### Tuning of the density of BaCaTi2O6 (Pm) by pressure

Sought is the pressure at which BaCaTi2O6 (Pm) has a density of 5.243 g/cm³, within 0.020 g/cm³. Calculations with PW91 in SIESTA 5.4.2 are used. Only 0, 4, 8 and 12 GPa are supported as settings for new runs.

Starting at 0 GPa, the result is 4.852 g/cm³. It is known that pressure raises the density. With the current value too low, 4 GPa was therefore chosen next, and 5.008 g/cm³ was obtained.

The direction was right, but the change was too small. At 12 GPa, further on, 5.248 g/cm³ is obtained. Since the target is reached within the tolerance, the search is complete.